### Screening crystals that contain oxygen by their volume per atom

The task is to find, among 11 crystals that contain oxygen, a crystal whose volume per atom is 21.72 Å³, allowing a deviation of 0.50 Å³. We calculate the candidates one after another with r2SCAN in VASP. For every candidate the mean atomic mass is already known, as listed in the following table.

| candidate | mean atomic mass (u) |
|---|---|
| SnO2 (I4_1/amd) | 50.2 |
| BiClO (P4/nmm) | 86.8 |
| SnO3 (Immm) | 41.7 |
| H5ClO2 (P2_1/c) | 9.1 |
| SiO2 (I4/mmm) | 20.0 |
| CsTe2O6 (Fd-3m) | 53.8 |
| PbO (zinc blende) | 111.6 |
| RbMgSbO3 (Cm) | 46.6 |
| Hf2Pd2Se2Br2O3 (P-3m1) | 85.1 |
| Al2O3 (R-3) | 20.4 |
| TiO2 (Pbcn) | 26.6 |

Among crystals that contain oxygen, a higher mean atomic mass has mostly gone together with a larger volume per atom in earlier results. This helps us decide which candidate to try next.

Our starting candidate is SnO2, whose volume per atom is found to be 13.66 Å³. The result lies below the target. We therefore turn to PbO, which has a higher mean atomic mass of 111.6 u, and obtain 22.00 Å³. This crystal therefore meets the target of 21.72 Å³, and the search is complete. It took two runs.